**Finding the biaxial strain in the (0001) plane that gives WMoS4 (P-6m2) a chosen maximum zone-centre phonon frequency without LO shift**

This section searches for the biaxial strain in the (0001) plane that brings the maximum zone-centre phonon frequency without LO shift of WMoS4 (P-6m2) to 463.3 cm⁻¹, to within 0.9 cm⁻¹, using PBE+D3(BJ) calculations in GPAW 26.7.0. Only the settings -2, -1, 0, +1 and +2 % are available for runs.

At 0 %, the first run yields 467.7 cm⁻¹. This lies above the target. To see which way the value moves, a second run is made at +1 %, which gives 463.1 cm⁻¹. This is close enough to the target to fall within the tolerance, and the search finishes with two runs.